## A wanted Fermi velocity for MnGaPd2 (Heusler), reached by changing the pressure

This search looks for the pressure that gives MnGaPd2 (Heusler) a Fermi velocity of 6.29 ×10⁵ m/s, within 0.01 ×10⁵ m/s. All runs use optB86b-vdW in VASP. The available settings are 0, 5, 10 and 20 GPa. No others can be run.

The first run is at 0 GPa. It gives 6.33 ×10⁵ m/s.

An extreme setting was used for the first run. The value it gave was too high. The search can only move one way from there. 10 GPa came next. It gave 6.23 ×10⁵ m/s.

By a straight line through the last two results, the target lies near 4.0 GPa. 5 GPa is the closest setting available. It yields 6.29 ×10⁵ m/s.

This lies within the tolerance. The search ends.